**Searching over the biaxial strain in the (001) plane for a target in-plane stress in Cr3WO8 (Cmmm)**

We look for the biaxial strain in the (001) plane that brings the in-plane stress of Cr3WO8 (Cmmm) to −3.0 GPa, with a tolerance of 0.6 GPa, using PBEsol calculations in VASP. Calculations can only be run at the following settings: -1.6, -0.8, +0.8 and +1.6 %.

A first run at −1.6 % yields −6.6 GPa. Our value is too low. It is known that more stretching needs more tensile stress, so the search continues with +0.8 %. This gives 3.2 GPa. A linear estimate from the last two runs puts the target at about −0.72 %. The nearest setting we can use is −0.8 %, giving −3.3 GPa. As this falls within the tolerance, we stop the search, having made three runs in total.